In this example, the question is at which pressure the mean nearest-neighbour distance of NaInSe2 (R-3m) reaches 2.764 Å, within 0.003 Å. To answer it, we run calculations with PBEsol in Quantum ESPRESSO 7.5. You cannot pick any value you like here. Runs are possible at 0, 1, 2 and 4 GPa, and at no other settings.

At 0 GPa, the first run comes out at 2.822 Å.

So far the value is too high. Since pressure usually brings the atoms closer together, the next setting should lie on the side this points to, so we try 2 GPa. It gives 2.789 Å.

From the last two runs, a linear estimate puts the target at roughly 3.5 GPa. We take 4 GPa, the nearest available setting, and obtain 2.762 Å.

Here the result matches the target of 2.764 Å within the tolerance, and the search ends.

To keep track of what we did, the next table gathers each run in the order it was made.

```
pressure (GPa),mean nearest-neighbour distance (Å)
0,2.822
2,2.789
4,2.762
```